Which biaxial strain in the (001) plane brings the density of states near the Fermi level of ZrCoMoSi2 (I-4m2) to 1.043 states/eV per atom, within 0.005 states/eV per atom? The answer is sought with PBEsol in VASP. Calculations are available only at the following settings: -0.5, 0, +0.5 and +1 %.

Starting at +0.5 %, the run gives 1.005 states/eV per atom.

The result falls short of the target. A second run at +1 %, needed to find the direction, yields 1.041 states/eV per atom. With this value inside the tolerance, no further runs are needed.